## The biaxial strain in the (0001) plane at which ScAlGa2O6 (R3) reaches a target band gap

For ScAlGa2O6 (R3), we search for the biaxial strain in the (0001) plane at which the band gap equals 4.55 eV within 0.02 eV. All runs use LDA in CP2K. Runs are possible at -2.25, -1.5, -0.75 and 0 %, and at no other setting.

We begin with -0.75 %. The result is 4.34 eV. Since the value is too low and the direction unknown, we add a run at -1.5 %. It returns 4.45 eV. The linear estimate from the last two runs points to about -2.18 %. We run at -2.25 %, the closest available setting, and obtain 4.55 eV. With this run the target 4.55 eV is met within the tolerance. The search is complete after three runs.